For ZnS (zinc blende), we searched for the biaxial strain in the (001) plane that brings the longitudinal speed of sound to 5.46 km/s, allowing a deviation of 0.01 km/s, using PBEsol as implemented in Quantum ESPRESSO 7.5. Runs are available at -1.2, 0, +1.2 and +2.4 % and at no other settings.

Our first calculation was done at +1.2 %. It yields 5.41 km/s.

The value lies below the target. With only one point we cannot tell the direction, so we tried 0 % next and obtained 5.46 km/s.

That result lies within the tolerance, and no further runs were needed. The search took two runs in total.